We look for the share of Pb replaced by Al that brings the mean nearest-neighbour distance of Pb (fcc) to 3.16 Å, allowing a deviation of 0.02 Å. The runs are PBE calculations carried out in GPAW. Calculations are available only at 0, 25, 50 and 75 %, so the answer has to be chosen from among these settings.

We begin at 75 % and obtain 3.12 Å.

We started at one end of the available settings, and the value there is too low. Only the settings on the opposite side can help, so the next run uses 50 % and yields 3.24 Å.

No available setting meets the tolerance. The settings 50 % and 75 % are neighbours and their results bracket 3.16 Å, but both miss it by too much. The best we can offer is 75 %, which gives 3.12 Å, while linear interpolation between the two places the target at roughly 67 %.